Finding the strain along [11-20] under uniaxial stress that gives CsLaNF (R3m) the wanted transverse strain

We look for the strain along [11-20] under uniaxial stress that gives CsLaNF (R3m) a transverse strain of 0.5 %, within 0.1 %. Each run is a PBE calculation in VASP. The available settings are -3, -1.5, +1.5 and +3 %. No other values can be used.

Run 1 is at +1.5 %. We get -0.4 %. So far the result is too low. We use a known fact here: a crystal that is stretched in one direction usually shrinks across it. This points to -3 %, which gives 0.9 %. From the last two runs, a straight line points to about -1.6 %. We use -1.5 %, the nearest available setting. The result is 0.4 %. The result is within the tolerance. The search is done.